The task is to find, among 11 crystals that contain arsenic, a crystal whose band gap is 0.62 eV, allowing a deviation of 0.07 eV. We calculate the candidates one after another with r2SCAN+D3(BJ) in GPAW. It should be mentioned that the crystal structures were taken from an earlier relaxation with PBEsol.

To guide the search we use the mean atomic mass, which is known for each candidate and shown in the following table.

| candidate | structure | mean atomic mass (u) |
|---|---|---|
| In4As3P | P-43m | 89 |
| Al2Ga2SbAs3 | Amm2 | 67 |
| Ga3Sb2As | P3m1 | 88 |
| Cd3BiAs2P | P-6m2 | 104 |
| AlGaInAs3 | P3m1 | 73 |
| Al2InAsP2 | Imm2 | 51 |
| AlIn2SbAs4 | P3m1 | 85 |
| Ga2InAsN2 | P3m1 | 60 |
| Ga3As2P | Pmn2_1 | 65 |
| Al2AsP | Pmc2_1 | 40 |
| GaInSbAs | Pmm2 | 95 |

Within crystals that contain arsenic, earlier results show that the band gap is mostly smaller when the mean atomic mass is higher. This observation guides the choice that follows. For the first run we choose Ga3Sb2As, and obtain 0.00 eV. The result falls short of the target. Following the rule of thumb, we move to a lower mean atomic mass and calculate AlGaInAs3, whose mean atomic mass is 73 u. The result is 0.65 eV. With this result we have found the crystal we were looking for, and no further candidates need to be examined.